# The pressure that gives RbLiTa2O6 (Fm-3m) a chosen minimum direct gap

At what pressure does the minimum direct gap of RbLiTa2O6 (Fm-3m) come to 2.138 eV, within a tolerance of 0.004 eV? Calculations with AM05 in SIESTA 5.4.2 are used to find out. Calculations for this entry are available only at 0, 2.5, 5, 7.5 and 10 GPa.

The first run, at 5 GPa, gives 2.104 eV.

That falls short of the target, but one run alone does not reveal the direction to take. A second run at 0 GPa yields 2.057 eV.

A straight line through the last two runs reaches the target at about 8.6 GPa. The nearest available setting is 7.5 GPa, which gives 2.126 eV.

Still short of the target after a step in the right direction, the next run goes on to 10 GPa and gives 2.145 eV.

Although 7.5 GPa and 10 GPa are adjacent settings whose results enclose the target of 2.138 eV, neither falls within the tolerance, so the search finds no match. Of the two, 10 GPa comes closest at 2.145 eV. A linear interpolation between them suggests the target would be reached near 9.1 GPa.